We searched for the pressure that brings the volume per atom of TiTaGe2O6 (Fm-3m) to 11.6 Å³ within 0.1 Å³, calculating each setting with PBEsol in GPAW 26.7.0. The available runs are restricted to 0, 4, 8 and 16 GPa, and intermediate settings were not computed.

We started at 0 GPa, which gives 12.0 Å³. So far the result is too high. Because pressure lowers the volume per atom, the search continued with 8 GPa and obtained 11.6 Å³. With this the target of 11.6 Å³ is met within the tolerance, and the search is complete.